I look for an elastic constant C12 of 36.90 GPa, within 3.00 GPa, among 8 crystals with the wurtzite structure. Each candidate is calculated separately with PET-MAD-S 1.6+D3(BJ) in UPET.

The formation energy of every candidate is already known from earlier calculations. I list them here.

| candidate | formation energy (eV/atom) |
|---|---|
| AlN | −1.6904 |
| AlAs | −0.5890 |
| GaSb | −0.2036 |
| GaP | −0.5121 |
| GaN | −0.7254 |
| AlSb | −0.2161 |
| InAs | −0.3615 |
| GaAs | −0.4311 |

For crystals with the wurtzite structure, I know from earlier results that the elastic constant C12 is mostly lower when the formation energy is higher. I pick candidates accordingly.

First candidate: AlAs. Result: 48.79 GPa. The result is above the target, so the next pick has a higher formation energy. That is GaP, with −0.5121 eV/atom, and it gives 53.84 GPa. The result for GaP moved away from the target, against the rule of thumb. So the formation energy is not all that counts. I continue. To bring the value down, the next candidate has a higher formation energy: InAs (−0.3615 eV/atom). The result is 44.34 GPa. The last two results, joined by a straight line, point to a formation energy of about −0.2436 eV/atom. I pick AlSb, at −0.2161 eV/atom, and get 38.92 GPa. That is the crystal sought. I needed four runs to find it.